Strain along [001] under uniaxial stress needed for a given volume per atom of PdPb2 (I4/mcm)

For PdPb2 (I4/mcm), the strain along [001] under uniaxial stress is adjusted until the volume per atom comes to 23.56 Å³, within 0.03 Å³. The volume per atom is calculated with r2SCAN in VASP 6.6.1. Runs are available only at -3, -1.5, 0, +1.5 and +3 %.

The first run, at +1.5 %, gives 23.83 Å³. So far the result is too high. Because stretching a crystal usually gives it more volume, the search moved to -1.5 %. That run gave 23.57 Å³. This value lies close enough to the target of 23.56 Å³. The search is complete.